Task: search 11 films that contain silicon for a minimum direct gap of 2.66 eV within 0.10 eV, running PBEsol in VASP 6.6.1 for one candidate at a time.

Below, mean nearest-neighbour distance for each candidate, taken from earlier calculations.

| candidate | crystal structure | film | mean nearest-neighbour distance (Å) |
|---|---|---|---|
| MgSiAs2(11-20) | P3m1 | 10.1 Å | 2.36 |
| SiO2(110) | I-42d | 8.8 Å | 1.59 |
| Si2Ge2AsN3O2(100) | – | 10 Å, As at the surface | 1.75 |
| HfSiC2(11-20) | R3m | 8.2 Å | 1.93 |
| ZnSiN2(11-20) | P3m1 | 6.1 Å | 1.75 |
| CuSi2N3(110) | Cmc2_1 | 9.5 Å | 1.74 |
| SiGeN2O(010) | Cm | 6.0 Å | 1.68 |
| MgSiO3(100) | C2/m | 18.5 Å | 1.71 |
| Si3GeC2(100) | Imm2 | 8.0 Å | 1.95 |
| SiGeO4(001) | P2_1/c | 9.4 Å | 1.73 |
| Si4F(111) | – | 13 Å, H-capped, F at the surface | 2.06 |

For films that contain silicon, earlier results show that those with a larger mean nearest-neighbour distance mostly have a smaller minimum direct gap, so the choice follows mean nearest-neighbour distance.

1. Candidate 1 is MgSiO3(100), which gives 4.59 eV.
2. To bring the value down, we choose a larger mean nearest-neighbour distance. Si4F(111) has 2.06 Å and gives 1.41 eV.
3. A straight line through the last two results puts the target at a mean nearest-neighbour distance of about 1.92 Å. Of the crystals left, HfSiC2(11-20) comes nearest (1.93 Å), and it gives 0.84 eV.
4. The result for HfSiC2(11-20) moved away from the target, against the rule of thumb, so mean nearest-neighbour distance is not all that counts. The search goes on. To bring the value up, we choose a smaller mean nearest-neighbour distance. SiGeO4(001) has 1.73 Å and gives 2.59 eV.

This crystal meets the tolerance and ends the search.